### Tuning the lattice parameter a of LuNbO4 (P-4m2) by changing the pressure

We searched for the pressure at which LuNbO4 (P-4m2) had a lattice parameter a of 3.487 Å, allowing a deviation of 0.004 Å. All runs used PBE in Quantum ESPRESSO. We could only run calculations at 0, 5, 10, 15 and 20 GPa, so we limited the search to these settings.

As a starting point we chose 0 GPa. The result was 3.554 Å. We were too high at this stage. Since pressure usually shortens the lattice parameters, we moved to 5 GPa, on the side that should correct this. That run gave 3.530 Å. Using a linear estimate from the last two runs, we expected the target at about 14.0 GPa. The run at 15 GPa, the nearest available setting, gave 3.487 Å. This was close enough. The setting 15 GPa gave 3.487 Å, and the search was finished after three runs.

For reference, every run from the steps above is collected here in the order it was carried out.

```
pressure (GPa)  a (Å)
0               3.554
5               3.530
15              3.487
```